We want to know at which share of S replaced by Te the density of HfS2 (CdI2 type) comes to 6.0 g/cm³, allowing 0.1 g/cm³ either way. r2SCAN+D3(BJ) calculations in the unnamed code will tell us. You can only run the calculation at the following settings: 0, 25, 62.5, 87.5 and 100 %.

The first run, at 100 %, gives 7.8 g/cm³. With 62.5 %, the next run gives 7.1 g/cm³. This is the only direction left, because the first run used the last setting at one end of the range and its value was too high.

Fitting a straight line through the last two runs gives about 4 % for the target. The next run is therefore at 0 %, the nearest available setting, and gives 6.0 g/cm³. That is close enough to the target of 6.0 g/cm³, and we stop after three runs.